# Tuning the density of SiO2 (P6_422) through the biaxial strain in the (11-20) plane

The aim of this part of the work was to locate the biaxial strain in the (11-20) plane for which the density of SiO2 (P6_422) equals 2.422 g/cm³ within a tolerance of 0.006 g/cm³. The calculations were carried out with PBEsol in the unnamed plane-wave code. Since runs are possible only at -3.6, -2.4, -1.2 and 0 %, the answer is restricted to these values.

At 0 %, the initial run gives 2.409 g/cm³. It is known that stretching a crystal usually lowers its density. As the current result was too low, this pointed to -2.4 % as the next setting, and the run there gave 2.467 g/cm³. As the target is bracketed by -2.4 % and 0 %, we next calculated at -1.2 %, which lies between them, and found 2.438 g/cm³. The search ended without a suitable setting. The results for the neighbouring settings -1.2 % and 0 % bracket the target of 2.422 g/cm³, but neither lies within the tolerance. The closer of the two is 0 %, at 2.409 g/cm³, and linear interpolation between them places the target at about -0.5 %.